## Finding the strain along [1-100] under uniaxial stress that gives Cd6Te4SeS (P3) a chosen volume per atom

The question here is at which strain along [1-100] under uniaxial stress the volume per atom of Cd6Te4SeS (P3) reaches 31.67 Å³, within 0.02 Å³. We answer it with PET-OMAD-S calculations in UPET. Keep in mind that runs are possible only at -2.4, -1.2, 0, +1.2 and +2.4 %, and at no other setting.

The first run is at 0 %, and it gives 31.45 Å³.
The value so far is too low. We know that stretching a crystal usually gives it more volume, so the next setting should be on the side this points to. That is +2.4 %, and it gives 31.66 Å³.
That is within the tolerance of the target, so the search ends here.